The task is to find, among 11 crystals that contain niobium, one with a product of resistivity and mean free path of 11.67 ×10⁻¹⁶ Ω m², to within 1.00 ×10⁻¹⁶ Ω m². Each candidate needs its own PBE calculation in GPAW 26.7.0.

The following table shows, for each candidate, the Fermi velocity that earlier calculations report.

| candidate | structure | mean Fermi velocity (×10⁵ m/s) |
|---|---|---|
| TaNbC2 | P4/mmm | 8.49 |
| NbPd3 | I4/mmm | 4.41 |
| HfNbGe2 | R-3m | 3.93 |
| NbAlC2 | P3m1 | 4.15 |
| TiNbC2 | P4/mmm | 6.22 |
| NbC | rock salt | 8.03 |
| TaNbC2 | P-3m1 | 4.19 |
| NbW | CsCl type | 7.74 |
| TaNbGe2 | R-3m | 4.50 |
| NbGa3 | I4/mmm | 3.33 |
| NbWMo2 | Heusler | 6.87 |

Past results for crystals that contain niobium guide the search. In these crystals a higher Fermi velocity mostly means a smaller product of resistivity and mean free path.

TiNbC2 comes first, with a product of resistivity and mean free path of 9.63 ×10⁻¹⁶ Ω m².

To raise the value, you take TaNbGe2, with a lower Fermi velocity (4.50 ×10⁵ m/s), and obtain 11.24 ×10⁻¹⁶ Ω m².

That matches the target of 11.67 ×10⁻¹⁶ Ω m², and the search ends after two runs.